We search for the pressure that brings the volume per atom of MgAlInO4 (R3m) to 10.845 Å³, within 0.020 Å³, using PBEsol calculations in VASP. The available settings are limited to 0, 1.5, 3, 4.5 and 6 GPa.

We start at 0 GPa and obtain 11.202 Å³. The result so far is too high. The search continues on the side indicated by the fact that pressure lowers the volume per atom, with 3 GPa giving 11.010 Å³. By linear estimate from the last two runs, the target lies at about 5.6 GPa. The run at 6 GPa, the nearest setting available, gives 10.834 Å³. This satisfies the target within tolerance, and the search ends.